The task is to find, among 10 crystals that contain boron, one with a minimum direct gap of 2.1 eV ± 0.1 eV. The candidates are calculated one after another with SCAN in GPAW 26.7.0. The structures used here come from an earlier relaxation with r2SCAN. The mean atomic mass of each candidate is known beforehand. The values are:

```
candidate  structure  mean atomic mass (u)
Ga2InBN4        P3m1                    40
B3AsP2          Imm2                    28
ScAl2B5N8         Cm                    17
CuBSeS           P-4                    46
K2GaBO4        F-43m                    28
GaBN2           P3m1                    27
GaBP2           P3m1                    36
YGa2BN4         P3m1                    37
GaBSbAs          R3m                    69
GaB3P4            Cm                    28
```

For crystals that contain boron, earlier results suggest that a higher mean atomic mass usually comes with a smaller minimum direct gap, so the choice follows that trend. We start with GaBN2, which gives 3.9 eV. The value is too high. Moving to a higher mean atomic mass, we calculate CuBSeS, whose mean atomic mass is 46 u, and obtain 1.8 eV. Linear estimate from the last two results: the target should lie at a mean atomic mass near 43 u. The closest remaining candidate is Ga2InBN4, with 40 u. Its result is 1.2 eV. The result for Ga2InBN4 departs from the expected trend and takes the value away from the target, so the mean atomic mass cannot be all that matters. The search continues. A candidate with a lower mean atomic mass should bring the value up. The next one is B3AsP2, whose mean atomic mass is 28 u, and it gives 2.1 eV. With a result this close to 2.1 eV, this crystal is the one looked for, and the search is complete.